The search covers 13 crystals that contain hafnium. Target: a transverse speed of sound of 2.864 km/s, tolerance 0.090 km/s. Each candidate is calculated separately with MACE-MPA-0 in MACE. The mean atomic mass of each candidate is already known and is listed below.

\begin{tabular}{lr}
\hline
candidate & mean atomic mass (u) \\
\hline
ZrHfMo2N4 (P4/mmm) & 64.71 \\
ZrHf2NbO8 (R3m) & 55.76 \\
Hf3SnSe8 (P2) & 107.16 \\
Hf3NbO8 (Pm-3m) & 63.03 \\
Hf5CN4 (I4/m) & 96.05 \\
Zr3Hf2Se10 (R-3m) & 94.69 \\
HfTiNbN3 (Imm2) & 60.21 \\
HfSiGeSnO8 (Cmmm) & 43.83 \\
ZrHfTi2Cr2N6 (C2) & 46.12 \\
Lu3YZr4Hf8 (P-6m2) & 150.41 \\
HfTi4RuC2N4 (C2) & 45.92 \\
HfTa2ZnO8 (P2) & 61.15 \\
HfWN2 (P-3m1) & 97.59 \\
\hline
\end{tabular}

The choice of candidate follows a trend seen in earlier results for crystals that contain hafnium. There, a higher mean atomic mass mostly comes with a lower transverse speed of sound.

HfTi4RuC2N4 is calculated first. Its transverse speed of sound is 4.318 km/s. To bring the value down, a crystal with a higher mean atomic mass is taken: Hf3SnSe8, at 107.16 u. Its result is 1.678 km/s. Since the value falls short of the target, ZrHf2NbO8 is chosen next for its lower mean atomic mass of 55.76 u. Result: 3.352 km/s. By a linear estimate from the last two results, the target lies at a mean atomic mass near 70.74 u. ZrHfMo2N4, at 64.71 u, is the closest remaining candidate and gives 3.051 km/s. Since the value exceeds the target, Zr3Hf2Se10 is chosen next for its higher mean atomic mass of 94.69 u. Result: 2.461 km/s. Search closed without a match. The results so far and the search rule place the wanted crystal at a mean atomic mass between 64.71 u and 94.69 u. None of the untried candidates falls in that interval. Closest result: ZrHfMo2N4, at 3.051 km/s.